Which of the crystals of four elements reaches the wanted mean nearest-neighbour distance?

Among 12 crystals of four elements, we look for a mean nearest-neighbour distance of 2.2799 Å, within 0.0300 Å. One candidate at a time, PW91 calculations in SIESTA 5.4.2 give the mean nearest-neighbour distance. The table lists the mean atomic mass of each candidate, which is already known.

```
candidate    structure  mean atomic mass (u)
HfNb2WN2          P4mm                    96
ZrHfMo4N6         C2/m                    61
CaZrAl2O6       P4/mmm                    28
Li2Sb2SeS3          Pm                    54
Al2Ga2AsP3          Cm                    45
LaTiSeO2        P4/mmm                    60
Al2InSb2As        P3m1                    81
Li2TiWO6            R3                    34
ZnNiCuPd         F-43m                    74
Ni2Ru2Si3Ge         Pm                    60
BaZrPCl            R3m                    74
NiPd3Si3Ge          Pm                    67
```

Earlier results for crystals of four elements show that those with a higher mean atomic mass mostly have a larger mean nearest-neighbour distance. We use this to guide the choice. For ZnNiCuPd, the first candidate, we get 2.5570 Å. Too high, so we pick LaTiSeO2, with a lower mean atomic mass of 60 u, and get 2.2988 Å. This crystal matches the target of 2.2799 Å, and the search ends.